**Search over the biaxial strain in the (010) plane for a specified strain normal to the plane in Ag2PdP2O7 (C2/c)**

The aim here is to find the biaxial strain in the (010) plane at which Ag2PdP2O7 (C2/c) has a strain normal to the plane of 3.64 %, within 0.30 %, using PBE calculations in VASP. Runs are possible at -2, -1, +1 and +2 % and at no other setting.

We start at +1 %, which gives -1.58 %. Because a crystal that is stretched in a plane usually gets thinner across it and the current value is too low, the workflow selects -2 % as the next setting. It returns 3.73 %. With this value inside the tolerance, the workflow finishes. Between the runs made, the value of 3.64 % itself would be reached at approximately -1.95 %.